The aim is to find the biaxial strain in the (0001) plane at which K2TaNbO6 (R3m) has a band gap of 2.49 eV, to within 0.01 eV. Runs are made with PBE in VASP 6.6.1. Only the following settings can be run: 0, +0.75, +1.5 and +2.25 %.

We start at 0 % and obtain 2.28 eV.
Next run: +1.5 %, which gives 2.42 eV. It was chosen because the first run used a setting at one end of the range and gave too low a value, so all remaining candidates lie on one side.
A linear estimate through the two latest runs points to about +2.25 %. Taking the nearest setting, +2.25 %, we obtain 2.49 eV.
With this, the target 2.49 eV is met within the tolerance. The search is complete.